I search for the pressure that gives KNa2CuO2 (I4mm) a lattice parameter c of 8.665 Å, within 0.040 Å. The runs use LDA in CP2K 2026.2. Keep in mind that the setup allows 0, 4, 8 and 12 GPa and nothing else.

My first run is at 0 GPa. It gives 10.301 Å. The value so far is too high. Since pressure usually shortens the lattice parameters, I move to 4 GPa, which gives 8.655 Å. This meets the target 8.665 Å within the tolerance, so no further runs are needed.